The task is to find which of 10 crystals that contain indium has a band gap of 0.454 eV, within 0.090 eV. The band gap is calculated one candidate at a time with PBEsol in VASP. The table below lists the mean nearest-neighbour distance for each candidate, as known from earlier calculations.

| candidate | structure | mean nearest-neighbour distance (Å) |
|---|---|---|
| Al2In3Sb4As | R3m | 2.6930 |
| GaInSbN | Pmm2 | 2.2072 |
| Al2InBN4 | Pm | 1.7542 |
| InNi2PO6 | R3 | 1.8249 |
| AlIn2N3 | P6_3mc | 2.0173 |
| Sc2AlIn2N5 | Cm | 2.1733 |
| Zn3In2O6 | R3m | 2.0013 |
| InTlSbN | P3m1 | 2.3846 |
| AlIn3Sb2As2 | Cmm2 | 2.6088 |
| Al7InN8 | P4/mmm | 1.9965 |

Among crystals that contain indium, a larger mean nearest-neighbour distance has mostly gone with a smaller band gap in earlier results. I used that to guide the choice. I started with Al7InN8, which gives 2.190 eV. The result is above the target. I therefore moved to a crystal with a larger mean nearest-neighbour distance, namely AlIn3Sb2As2 (2.6088 Å), which gives 0.000 eV. A linear estimate from the last two runs gives a mean nearest-neighbour distance of roughly 2.4819 Å. The nearest crystal still available is InTlSbN (2.3846 Å), with a result of 0.000 eV. Too low, so the next choice is a crystal whose mean nearest-neighbour distance is smaller. That is GaInSbN, at 2.2072 Å, and it comes out at 0.000 eV. That is too low, so the next candidate should have a smaller mean nearest-neighbour distance: AlIn2N3, with a mean nearest-neighbour distance of 2.0173 Å. It gives 0.442 eV. This crystal is the answer, since its result is within the tolerance of the target.